Calculations with PBEsol in VASP were used to find the biaxial strain in the (0001) plane giving Si2C3 (R3m) a band gap of 0.351 eV, within 0.010 eV. Runs were possible only at the following settings: 0, +0.5, +1 and +1.5 %.

The first run, at 0 %, gave 0.188 eV. After the first run at an extreme setting gave a value that was too low, the search was limited to settings on one side. The result for +0.5 % was 0.275 eV.

The last two runs, joined by a straight line, met the target near +0.94 %. The next run used +1 %, as near as was available, and gave 0.357 eV. This was close enough to 0.351 eV, and the search was closed after three runs.